This search looked for a band gap of 10.7 eV, within 0.2 eV, among 9 crystals with the wurtzite structure. The band gap was computed candidate by candidate with PBE0@PBE in GPAW. The geometries came from an earlier relaxation with PBEsol.

The candidates and their known mean atomic masses are listed below.

| candidate | mean atomic mass (u) |
|---|---|
| CdTe | 120.00 |
| LiF | 12.97 |
| SiGe | 50.36 |
| BAs | 42.87 |
| ZnO | 40.69 |
| BN | 12.41 |
| SiC | 20.05 |
| AlAs | 50.95 |
| BP | 20.89 |

For crystals with the wurtzite structure, earlier results indicated that the band gap was mostly smaller when the mean atomic mass was higher. Candidates were picked on that basis.

The first candidate was AlAs, with a calculated band gap of 3.1 eV. Since the value fell short of the target, LiF was chosen for its lower mean atomic mass of 12.97 u. Its result was 10.6 eV. It matched 10.7 eV within the tolerance, which identified it as the crystal looked for. The search took two runs.